Setting the minimum direct gap of Al6AsP5 (Cm) by means of the strain along [001] under uniaxial stress

This section determines the strain along [001] under uniaxial stress at which Al6AsP5 (Cm) has a minimum direct gap of 2.485 eV, to within 0.004 eV, using HSE06@PBE calculations in GPAW 26.7.0. The structures used here had previously been relaxed with r2SCAN. Only a fixed set of settings could be run, namely -2, -1, 0, +1 and +2 %.

At 0 %, the first calculation yielded 2.447 eV. The result lay below the target, and with only one run the direction was unclear. A run at −2 % gave 2.400 eV. A straight line through the last two runs reaches the target at about +1.6 %. The nearest available setting is +2 %, and it gave 2.484 eV. This is within the tolerance, so the search ended there after three runs.